## The maximum zone-centre vibration frequency of Ni4W (I4/m) as a function of share of Ni replaced by Pt

At which share of Ni replaced by Pt does Ni4W (I4/m) have a maximum zone-centre vibration frequency of 167 cm⁻¹, within 4 cm⁻¹? Calculations with PET-OMat-S in UPET 0.3.1 provide the answer. Runs exist for 0, 25, 50, 75 and 100 % and for no other settings, so the question has to be answered on this grid.

The search begins at 0 %, where the value is 255 cm⁻¹. Since the first run, made at the end of the range, gave a value that was too high, every setting that could lower it lies on the same side. We take 25 % next and find 238 cm⁻¹.

That step was not large enough, although the direction was correct. At 75 %, further along, the result is 203 cm⁻¹. The direction is right, but the target has not been reached. The next run, at 100 %, yields 167 cm⁻¹. This is within the tolerance of the target, so the search ends here.